This memo reports a search among 11 point defects in crystals that contain sulfur for one with a change in volume per atom of -1.425 %, to within 0.090 %. Candidates are calculated one after another with optB88-vdW using CP2K. Earlier calculations give the distance to the site's neighbours for every candidate, as listed below.

| candidate | crystal structure | defect | mean distance to neighbours (Å) |
|---|---|---|---|
| TaNbS8 | P422 | 6.25% Se | 2.35 |
| Pb2SeS | R-3m | I-doped, cell of 28 atoms | 3.38 |
| ZrHf2S6 | P-3m1 | Se-doped, cell of 36 atoms | 2.68 |
| WMoS4 | Pmma | N-doped, cell of 24 atoms | 2.02 |
| TaS2 | P6_3/mmc | 25% Cl | 2.54 |
| NbSn2Se3S3 | P3m1 | Te-doped, cell of 36 atoms | 2.87 |
| Hf2SeS3 | P3m1 | In-doped, cell of 24 atoms | 2.64 |
| NbW2MoS8 | P-6m2 | 3.12% Sb | 2.97 |
| SnPbTeS | R3m | I-doped, cell of 28 atoms | 3.43 |
| WSeS | P3m1 | 8.33% As | 2.56 |
| Cd6Se5S | Cm | 10% Cl | 2.82 |

For point defects in crystals that contain sulfur, earlier results link a larger distance to the site's neighbours to a larger change in volume per atom in most cases. The choice of candidates follows that trend.

Run 1: I-doped Pb2SeS, with 2.183 %.

Too high. Moving to a smaller distance to the site's neighbours, the next candidate is N-doped WMoS4 (2.02 Å), which gives -1.415 %.

That matches the target of -1.425 %, and the search ends after two runs.